Task: find the pressure at which the mean nearest-neighbour distance of NbAu2 (P6/mmm) reaches 2.659 Å, within 0.002 Å. Each run calculates the mean nearest-neighbour distance with optB86b-vdW in VASP. Each run must use one of the following settings: 0, 4, 8 and 12 GPa.

The search starts at 4 GPa with a result of 2.689 Å. So far the value is too high. Given that pressure usually brings the atoms closer together, 12 GPa is run next and produces 2.659 Å. That is close enough to 2.659 Å, and no further runs are made.